Search over pressure for a set bulk modulus in NaBr (rock salt)

The aim is to find the pressure at which the bulk modulus of NaBr (rock salt) reaches 47.10 GPa, to within 1.00 GPa. Calculations with PBEsol in VASP 6.6.1 are used for this. The choice of setting is confined to 0, 2, 4 and 6 GPa.

The first run, at 0 GPa, gives 22.04 GPa. The first run used a setting at one end of the available range, and its value was too low. Only settings on one side therefore remain, and the next is 4 GPa, which gives 39.86 GPa. By a linear estimate the target lies at about 5.6 GPa. The nearest setting is 6 GPa, and it returns 47.77 GPa. This is within the tolerance, so the search ends.